For Si7SnC8 (P3m1), the mean nearest-neighbour distance depends on the biaxial strain in the (0001) plane. Runs with PBE in Quantum ESPRESSO 7.5 find the biaxial strain in the (0001) plane that gives 1.900 Å, within 0.001 Å. Only the settings -1.6, -0.8, 0, +0.8 and +1.6 % can be computed.

The first run, at 0 %, gives 1.906 Å. The value is too high. We know that stretching a crystal usually moves its atoms apart. So we move to −1.6 %. The result is 1.899 Å.

This lies within the tolerance. The search is complete after two runs. Interpolation between the runs puts exactly 1.900 Å at about −1.371 %.